## Setting the bulk modulus of Sc3AlN4 (Pmmm) through the share of Sc replaced by In

At what share of Sc replaced by In does the bulk modulus of Sc3AlN4 (Pmmm) reach 202.4 GPa, to within 1.0 GPa? This is answered with a series of MACE-MPA-0 calculations in MACE. Runs are possible at 0, 33.3, 66.7 and 100 % and at no other setting.

The search begins with a run at 0 %. The result is 214.2 GPa. The first run used a setting at the end of the available range, and its result was too high. Only settings on one side therefore remain, and the next to try is 66.7 %, which gives 192.0 GPa. A straight line through the last two runs reaches the target at about 35 %. The nearest available setting is 33.3 %, which gives 202.5 GPa. That is within the tolerance of the target value, and no further runs are needed.

All runs from this workflow are summarised in the following table, in order of execution.

```
share replaced (%)  bulk modulus (GPa)
0                                214.2
66.7                             192.0
33.3                             202.5
```